A worked example: the band gap of CsInSO (Pmm2) as a function of the pressure

The task: find the pressure at which CsInSO (Pmm2) has a band gap of 0.34 eV, give or take 0.01 eV. Calculations with PW91, run in GPAW 26.7.0, will answer it. These calculations start from structures that had already been relaxed with PBE. For this question, the allowed settings are 0, 1.5, 3 and 4.5 GPa. A run at any other setting is not possible.

To begin, a run at 0 GPa yields 0.28 eV. At this point the search has one direction open: the first run used an end setting and its value was too low. So 3 GPa is next, and it gives 0.40 eV. Next, we draw a straight line through the last two points. It meets the target near 1.5 GPa, so we run at 1.5 GPa, the closest setting, and get 0.35 eV. This result is close enough to the target of 0.34 eV, and the search stops here after three runs.